At which biaxial strain in the (10-10) plane does the strain normal to the plane of ZrHf2N2 (R-3m) reach -1.386 %, within 0.100 %? Calculations with PBE in VASP are used to find out. The accessible settings are limited to -2.4, -1.2, +1.2 and +2.4 %.

Run one is made at -1.2 % and gives 0.736 %. So far the result is too high. It is known that a crystal that is stretched in a plane usually gets thinner across it. The search therefore moves to +1.2 %, which gives -0.688 %. By a linear estimate from the two most recent runs, the target lies at about +2.4 %. At +2.4 %, the nearest available setting, the result is -1.345 %. This meets the tolerance. The search is complete.